**Search over share of Eu replaced by Ba for a chosen Young's modulus of EuO (rock salt)**

This search looks for the share of Eu replaced by Ba at which the Young's modulus of EuO (rock salt) equals 90 GPa within 3 GPa. Each run is a PBE calculation in the unnamed code. The available settings are 0, 25, 50, 75 and 100 %. I cannot run the calculation at any other value.

I start at 0 %, which gives 156 GPa.

Because the first run, at the end of the range, gave a value that was too high, I could only move in one direction. I chose 25 % and obtained 130 GPa.

A linear estimate from the last two runs puts the target near 63 %, so I run at 75 %, the closest setting available. It gives 100 GPa.

Drawing a straight line through the last two points, I expect the target at about 92 %. The run at 100 %, the nearest setting, gives 90 GPa.

This result is close enough to the target of 90 GPa, and I end the search after four runs.